To identify which of 13 crystals that contain sulfur has a band gap of 2.669 eV, within 0.100 eV, candidates are calculated singly with rSCAN in GPAW. The mean atomic mass of each candidate is already known and is listed below.

```
candidate    structure  mean atomic mass (u)
NbS          NiAs type                  62.5
ZnHgS2            P3m1                  82.5
Zn3TeSeS          P3m1                  72.5
SrAl2B2S7          R32                  32.3
MgSnPbS3          P3m1                  74.4
ZnS        zinc blende                  48.7
CdHgS2           P-4m2                  94.3
Na2GeS3         Cmc2_1                  35.8
Mn2SeS            P3m1                  55.2
GeS2             I-42d                  45.6
Zn2SeS            P3m1                  60.4
HgPbS2            P3m1                 118.0
Be4Te3S          P-43m                  56.4
```

As a guide, earlier data on crystals that contain sulfur show that the band gap is mostly smaller for those whose mean atomic mass is higher. Candidate 1 is HgPbS2, and the result is 1.020 eV. The value lies below the target, so ZnHgS2, whose mean atomic mass is lower at 82.5 u, is calculated next. It gives 0.866 eV. Against the rule of thumb, ZnHgS2 moved the result away from the target. The mean atomic mass is therefore not the only factor, and the search goes on. With the result too low, the search turns to a lower mean atomic mass. GeS2, with 45.6 u, gives 2.923 eV. Linear estimation from the last two results places the target near a mean atomic mass of 50.2 u. The closest remaining candidate is ZnS, at 48.7 u, which gives 2.720 eV. The result agrees with the target of 2.669 eV within the tolerance. The search ends with this crystal.